Searching over the pressure to reach a target density for LaP (rock salt)

Our goal was a density of 5.547 g/cm³, within 0.020 g/cm³, for LaP (rock salt). The question was which pressure gave this, and we found out by calculation with PBEsol in VASP. We could only run calculations at 0, 2, 4, 6 and 8 GPa, so we limited the search to these settings.

The first run, at 0 GPa, gave 5.285 g/cm³. We were too low at this stage. Since pressure raises the density, we moved to 2 GPa, on the side that should correct this. That run gave 5.416 g/cm³.

We drew a straight line through the last two results. It crossed the target at about 4.0 GPa, so we ran the nearest available setting, 4 GPa, and got 5.540 g/cm³. This met the target of 5.547 g/cm³ within the tolerance, so we stopped.